This part concerns SeC2S2N2 (Pnma). Using rVV10 calculations in the unnamed plane-wave code, I search for the pressure at which its minimum direct gap is 1.996 eV, give or take 0.004 eV. Runs are possible only at 0, 0.5, 1 and 1.5 GPa, so the answer has to come from these settings.

At 1 GPa I get 1.969 eV.

The value is too low so far. With only one point the direction is unknown, so next I calculated at 1.5 GPa and got 1.946 eV.

Fitting a line to the last two runs puts the target at about 0.41 GPa, so I went to 0.5 GPa as the nearest setting. It gives 1.999 eV.

Since this is within the tolerance, no further runs were needed.